I was looking for one among 14 sheets that contain gallium with an interlayer binding energy of 0.1814 J/m², to within 0.0050 J/m². Each candidate was calculated in turn in VASP 6.6.1 using PBE+D3(BJ). I started from the layer spacing values that earlier calculations had produced for the candidates:

| candidate | form | layer spacing (Å) |
|---|---|---|
| GaSe | turned 180°, Se over a hollow | 7.91 |
| GaIn2Se4 | parallel, Se over Se | 14.09 |
| GaSbSe2S | turned 180°, Se over S | 9.87 |
| GaInTeSe | parallel, Te over In | 8.32 |
| GaInSe2 | parallel, Se over a hollow | 8.18 |
| GaInTe2 | turned 180°, Te over Te | 9.39 |
| GaInO2 | turned 180°, O over a hollow | 6.83 |
| GaCBr | parallel, Br over C | 10.19 |
| GaTe | turned 180°, Te over Ga | 8.37 |
| Ga2SeS | parallel, Se over S | 8.47 |
| GaInSeS | parallel, Se over Ga | 8.09 |
| GaInS2 | turned 180°, S over S | 8.58 |
| GaS | turned 180°, S over Ga | 7.73 |
| ScGaS3 | parallel, S over S | 9.57 |

For sheets that contain gallium, a larger layer spacing had mostly gone with a lower interlayer binding energy in earlier results. I chose candidates with that in mind.

I started with ScGaS3, which gave 0.2334 J/m². Too high, so I moved to a larger layer spacing and tried GaCBr, whose layer spacing is 10.19 Å. The result was 0.2882 J/m². The step to GaCBr led away from the target, against expectation, so the layer spacing did not tell the whole story. The search continued. Since the value was too high, I went for GaIn2Se4, with a larger layer spacing of 14.09 Å. It came out at 0.1833 J/m². That was within the tolerance of the target, so this crystal was the one I was looking for.